**The biaxial strain in its plane that gives GeP (single layer) a chosen mean nearest-neighbour distance**

This entry records a search for the biaxial strain in its plane at which GeP (single layer) attains a mean nearest-neighbour distance of 2.354 Å to within 0.001 Å, using PBEsol in GPAW. Calculations for this entry are available only at -1, -0.5, 0, +0.5 and +1 %.

The first run, at -0.5 %, gives 2.343 Å. Given that stretching a crystal usually moves its atoms apart, a result that is too low calls for a move toward +0.5 %. The run there gives 2.350 Å.

A straight line through the last two runs reaches the target at about +1.07 %. The nearest available setting is +1 %, which gives 2.354 Å. This result lies within the tolerance, and the search ends.